**The pressure at which Ga3InSe2S2 (P3m1) reaches a given minimum direct gap**

This part of the data set asks at which pressure the minimum direct gap of Ga3InSe2S2 (P3m1) reaches 1.25 eV, within 0.02 eV. The answer comes from calculations with PBE+D3(BJ) in GPAW. The data set contains runs for 0, 1.5, 3 and 6 GPa, and for no other settings.

The first run, at 3 GPa, gives 1.04 eV. Too low so far. A second point is needed to find the direction, and the run at 6 GPa gives 1.24 eV. This is within the tolerance, and the search ends after two runs.